### Reaching a set density in TiSi2 (Fddd) by changing the share of Ti replaced by Ta

Target: a density of 7.8 g/cm³ for TiSi2 (Fddd), with a tolerance of 0.2 g/cm³. We vary the share of Ti replaced by Ta and calculate each case with MACE-MPA-0 in MACE. Any run has to use one of 0, 25, 50, 75 and 100 %. Settings in between are not available.

We start at 100 % and get 9.0 g/cm³.

The first run used an end of the available range and gave a value above the target. Only settings on one side remain, so 50 % is run next. It gives 6.6 g/cm³.

A linear estimate through the last two runs points to about 75 %. We run the nearest setting, 75 %, and obtain 7.8 g/cm³.

That lands within the tolerance around the target 7.8 g/cm³, and we stop.